Calculations with SevenNet-l3i5 in SevenNet are used to find at which biaxial strain in the (001) plane the volume per atom of Ba2ZrPbO6 (P4/mmm) comes to 15.670 Å³, within 0.040 Å³. The choice of setting is limited to -1.2, 0, +1.2 and +2.4 %.

A first calculation at 0 % yields 15.913 Å³. The current result is too high. It is known that stretching a crystal usually gives it more volume. This points to −1.2 %, which gives 15.648 Å³. This lies within the tolerance. The search stops here, after two runs.